**Selection of crystals that contain molybdenum by formation energy**

The question addressed here is which of 12 crystals that contain molybdenum has a formation energy of -0.24 eV/atom, within 0.04 eV/atom. The formation energy is calculated for one candidate at a time with rVV10 in the unnamed plane-wave code. Earlier calculations provide the volume per atom of each candidate, as listed in the following table.

| candidate | volume per atom (Å³) |
|---|---|
| In8MoSe6S (P3m1) | 29.4 |
| TiMo3Se3S5 (P3m1) | 19.6 |
| TaMo3S8 (Imm2) | 18.9 |
| WMoO6 (Pmn2_1) | 12.9 |
| ZrMo2Sn2S10 (P-3m1) | 21.4 |
| NbWMo2Se8 (Pmm2) | 21.7 |
| Mo4Te5S3 (Cm) | 23.8 |
| ZrMoS4 (P2/m) | 20.4 |
| Mo4Te7Se (P3m1) | 25.9 |
| WMo3Se8 (Imm2) | 21.3 |
| TiPtMo2Te8 (Pmm2) | 27.0 |
| Mo4TeS7 (P3m1) | 19.4 |

Among crystals that contain molybdenum, previous calculations indicate that a larger volume per atom generally accompanies a higher formation energy. The search is directed accordingly.

For NbWMo2Se8, the first candidate, the formation energy is found to be -0.61 eV/atom.

As the result is too low, Mo4Te5S3 is chosen next, its volume per atom of 23.8 Å³ being larger. It produces -0.45 eV/atom.

A linear estimate from the last two results puts the target near a volume per atom of 26.6 Å³. Of the candidates still available, TiPtMo2Te8, at 27.0 Å³, is closest, and its calculation yields -0.18 eV/atom.

The last two results, taken along a straight line, suggest a volume per atom near 26.3 Å³. Among those not yet calculated, Mo4Te7Se comes closest at 25.9 Å³. Its result is -0.22 eV/atom.

This crystal is therefore the one sought, and the search concludes.